# Which pressure gives LaTiSO2 (P4/mmm) the lattice parameter a we want

The target is a lattice parameter a of 3.945 Å for LaTiSO2 (P4/mmm), within 0.004 Å. I varied the pressure and calculated each setting with PBE in VASP. I can only run it at 0, 4, 8 and 12 GPa.

At 0 GPa, the first result is 4.000 Å.

Right now the value is too high. Since pressure usually shortens the lattice parameters, I moved to 8 GPa. The value there is 3.944 Å. This one is within the tolerance. The search is finished.